## A target density among crystals of space group P-3m1

Which of 8 crystals of space group P-3m1 has a density of 6.82 g/cm³, within 0.10 g/cm³? The density is calculated with LDA in CP2K 2026.2, one candidate at a time. For each candidate, the mean atomic mass is already available:

| candidate | mean atomic mass (u) |
|---|---|
| Y2S3 | 54.80 |
| GaInSe2 | 85.62 |
| ZnPb2Te2S | 127.84 |
| Zr4SeC2S | 62.49 |
| Mg2ZnO3 | 27.00 |
| GaInBi2O6 | 69.85 |
| GaAg3 | 98.33 |
| Y2Se3 | 82.95 |

Previous results for crystals of space group P-3m1 suggest a link: a higher mean atomic mass mostly comes with a higher density. The choice of candidates follows this.

The first candidate is Y2S3. Its density comes out as 4.17 g/cm³.

That is too low, so the next candidate has a higher mean atomic mass: GaAg3, with 98.33 u. It gives 10.09 g/cm³.

Joining the last two results by a straight line suggests a mean atomic mass of about 74.29 u. GaInBi2O6, at 69.85 u, is the nearest remaining candidate and gives 7.94 g/cm³.

By a linear estimate from the last two results, the target lies near a mean atomic mass of 55.01 u. The closest candidate left is Zr4SeC2S (62.49 u). It gives 6.85 g/cm³.

This crystal meets the target, which ends the search after four runs.